Which pressure gives CdO (rock salt) the wanted density

At which pressure does the density of CdO (rock salt) reach 8.63 g/cm³, within 0.04 g/cm³? We answer this with PBE calculations in SIESTA. Only the settings 0, 4, 8 and 16 GPa are available for runs.

The search begins at 0 GPa, with a result of 7.82 g/cm³.

The value so far is too low. Since pressure raises the density, the next run uses 8 GPa. It gives 8.26 g/cm³.

A straight line through the last two runs reaches the target at about 14.7 GPa. The nearest available setting is 16 GPa, which gives 8.64 g/cm³.

The deviation from the target of 8.63 g/cm³ is within the tolerance, so no further runs are needed.